Find, with PBEsol in VASP, the biaxial strain in the (001) plane that gives AlCu3 (Pmmn) a volume per atom of 11.589 Å³ within 0.020 Å³. Runs can be made at -3, -2, -1 and 0 % only.

First, at 0 %, the result is 11.984 Å³. Stretching a crystal usually gives it more volume. With the value too high, the search moves to -1 %, which gives 11.850 Å³. A linear estimate puts the target at about -2.9 %, so -3 % is next and gives 11.598 Å³. The result is close enough to 11.589 Å³, so the search is complete after three runs.